The question here is which of 12 crystals of four elements has a band gap of 1.73 eV, to within 0.07 eV. We calculate the band gap for one candidate at a time with AM05 in SIESTA. Structures were not relaxed in these runs but taken from a prior relaxation with HSE06.

We already have the mean atomic mass for all the candidates. It is given in the table below.

| candidate | mean atomic mass (u) |
|---|---|
| MgIn2SnAs4 (P1) | 84.04 |
| GaCd2AgSe4 (I-42m) | 89.79 |
| LaZnPO (P4/nmm) | 62.82 |
| La2MnCdO6 (R-3) | 54.12 |
| GaCdCuS3 (Cc) | 56.98 |
| MgZn3Cd2S6 (P31m) | 53.14 |
| MgIn2SnAs4 (I-42m) | 84.04 |
| Lu2VBiO8 (I-4) | 61.49 |
| MgIn2SnAs4 (Aem2) | 84.04 |
| AlGaAg2Te4 (Pc) | 102.86 |
| La2MnCdO6 (R3) | 54.12 |
| AlGaCu2Te4 (Pc) | 91.77 |

Earlier results for crystals of four elements show that those with a higher mean atomic mass mostly have a smaller band gap, which guides the choice.

The search begins with LaZnPO, giving 0.71 eV. The result is too low. Choosing a lower mean atomic mass, we take MgZn3Cd2S6, whose mean atomic mass is 53.14 u, and get 1.96 eV. The result is too high. Choosing a higher mean atomic mass, we take GaCdCuS3, whose mean atomic mass is 56.98 u, and get 0.51 eV. The value falls short of the target, which points to a lower mean atomic mass. The next candidate is La2MnCdO6 (R-3), with 54.12 u, giving 1.70 eV. This is the crystal we were looking for, so the search ends here.